Sought is the pressure at which ScNiSb (half-Heusler) has a density of 6.73 g/cm³, within 0.03 g/cm³. Calculations with PET-OMat-S in UPET 0.3.1 are used. Results can be obtained at 0, 2.5, 5, 7.5 and 10 GPa and at no intermediate or additional settings.

The calculation at 0 GPa yields 6.59 g/cm³.
It is known that pressure raises the density. With the current value too low, 5 GPa was therefore chosen next, and 6.86 g/cm³ was obtained.
From a straight line through the last two results, the target is expected at about 2.6 GPa. The run at 2.5 GPa, the nearest possible, gives 6.73 g/cm³.
With this, 6.73 g/cm³ is matched within the tolerance after three runs, and the search is closed.